**Tuning the band gap of SiGeO4 (Pmn2_1) by biaxial strain in the (001) plane**

The biaxial strain in the (001) plane giving a band gap of 2.88 eV ± 0.02 eV for SiGeO4 (Pmn2_1) is sought. Runs are made with PBEsol in VASP 6.6.1. Runs are possible only at the following settings: 0, +0.8, +1.6 and +2.4 %.

The search begins at +2.4 %, which gives 2.50 eV. With the first value too low and the first setting already at the edge of the range, all remaining candidates lie on one side. The run at +0.8 % followed, giving 2.76 eV. By a straight line through the two latest results, the target lies at about +0.06 %. The run at 0 %, nearest to it, gives 2.89 eV. The result lies within the tolerance of the target, so the search was ended after three runs.